**Screening crystals that contain germanium by band gap**

Among 9 crystals that contain germanium, I want one whose band gap is 3.5 eV, within 0.1 eV. I run r2SCAN in VASP, one candidate after another. The structures were relaxed beforehand with PBEsol. The mean atomic mass of each candidate is already known:

| candidate | structure | mean atomic mass (u) |
|---|---|---|
| Hf3TiGe4 | Cmmm | 109 |
| SiGe2 | P3m1 | 58 |
| Si5Ge6C | P3m1 | 49 |
| Li2GeO3 | Cmc2_1 | 22 |
| HfSi4GeN8 | Pm | 34 |
| ZrSi2GeO8 | Cmm2 | 29 |
| GeSnPb7C7 | P3m1 | 108 |
| Zr2Ge2PbC | I-4m2 | 91 |
| TiSiGe | P2_1/c | 50 |

I rely on a trend seen in earlier results for crystals that contain germanium: a higher mean atomic mass usually means a smaller band gap.

Zr2Ge2PbC comes first. It gives 0.0 eV. Below target. The next choice is ZrSi2GeO8, with a lower mean atomic mass of 29 u, giving 3.1 eV. That is below the target. Next is Li2GeO3, with a lower mean atomic mass of 22 u. Result: 4.4 eV. I found no match. From the results so far and the rule behind the search, the crystal I want should have a mean atomic mass between 22 u and 29 u, but none of the untried candidates falls in that range. The closest was ZrSi2GeO8, at 3.1 eV.